### Crystals that contain silicon screened for a given minimum direct gap

Calculations with r2SCAN in the unnamed plane-wave code were made, one candidate at a time, to find which of 13 crystals that contain silicon had a minimum direct gap of 3.79 eV within 0.20 eV. For all candidates the mean atomic mass was known in advance:

```
candidate    structure  mean atomic mass (u)
Hf2SiGeO8        I-4m2                 48.81
Si4GeSn           P3m1                 50.61
Li2HgSiSe4       I-42m                 69.80
SnSiO4          C222_1                 35.13
HfSiC2          P6_3mc                 57.65
CdSiO3             R-3                 37.70
LuYSi2O7            C2                 39.28
HfSi2Ge3N8          Pm                 40.33
Si5Sn             P3m1                 43.19
Si3Sn9O16         C222                 50.31
K2Ag2SiGeO6         C2                 40.89
AlAgSiS4           I-4                 41.60
Zn3Si2GeP6          C2                 42.57
```

Among crystals that contain silicon, earlier results had shown that the minimum direct gap was mostly smaller where the mean atomic mass was higher. The candidates were picked with this in mind.

1. The search began with HfSi2Ge3N8, which gave 2.96 eV.
2. The result was too low. Next came SnSiO4, with a lower mean atomic mass of 35.13 u, which gave 3.72 eV.

This one fell within the tolerance and was taken as the result of the search for 3.79 eV.